Among 8 films that contain zinc, a crystal with an ionisation energy of 5.890 eV, within 0.060 eV, is sought. Calculations with vdW-DF-cx in SIESTA are carried out for one candidate after another. Prior to these calculations, all structures were relaxed with PBEsol.

The following table lists the candidates together with their band gap, taken from earlier calculations.

```
candidate         crystal structure    film  band gap (eV)
MgZn3O4(010)                     Cm   4.9 Å          2.087
Zn3Hg2SeS4(010)                Imm2   7.9 Å          1.218
MgZnO2(010)                    C2/m   7.5 Å          0.949
MgZnSe2(10-10)               P6_3mc   3.5 Å          2.864
ZnGeN2(010)                  Pna2_1  16.0 Å          1.751
Zn4CdSe5(100)                 I-4m2   6.1 Å          1.990
MgZn2CdS4(11-20)                R3m   9.8 Å          2.529
NaZnAs(100)                  P4/nmm   8.2 Å          0.412
```

In the earlier results for films that contain zinc, the ionisation energy was mostly higher for crystals whose band gap is larger. This trend guided the order in which candidates were examined.

First, MgZnSe2(10-10) is calculated, giving an ionisation energy of 5.986 eV.

The last value lies above the target. Moving to a smaller band gap, MgZn2CdS4(11-20) (2.529 eV) is calculated, and 5.921 eV is obtained.

The target 5.890 eV is thereby met, so this crystal was taken as the one looked for.